At what biaxial strain in the (001) plane would the phonon-limited electron mobility at 300 K normal to the strained plane of BN (zinc blende) reach 1154.64 cm²/(V s), within 50.00 cm²/(V s)? Calculations with PBEsol in Quantum ESPRESSO 7.5 were used to find out. For the mobility, the bands were fitted to HSE06 in VASP, and the electron–phonon couplings come from a GGA in Quantum ESPRESSO. Only a fixed set of settings was available for the simulations: -0.5, 0, +0.5 and +1 %.

At +0.5 %, the starting point, the result was 554.74 cm²/(V s). The first value was too low. Without knowing which way to move, we ran a second calculation at 0 %, which gave 1148.12 cm²/(V s). With that, the target of 1154.64 cm²/(V s) was met, and the search stopped.